### Pressure as a means of setting the lattice parameter c of Al2GaInO6 (R3)

This section determines the pressure at which Al2GaInO6 (R3) attains a lattice parameter c of 13.43 Å, within 0.01 Å, using PBEsol calculations carried out in VASP. Calculations are available at 0, 2.5, 5 and 7.5 GPa and at no other settings.

Starting at 0 GPa gives a value of 13.56 Å. The value so far is too high. Since pressure usually shortens the lattice parameters, the next setting is 2.5 GPa, which gives 13.50 Å. Fitting a straight line to the last two runs gives an estimate of about 5.4 GPa for the target. With 5 GPa as the nearest available setting, the result is 13.43 Å. This lies within the tolerance of the target, and the search ends after three runs.

For reference, the table below lists every run in the sequence in which it was made.

```
pressure (GPa)	c (Å)
0	13.56
2.5	13.50
5	13.43
```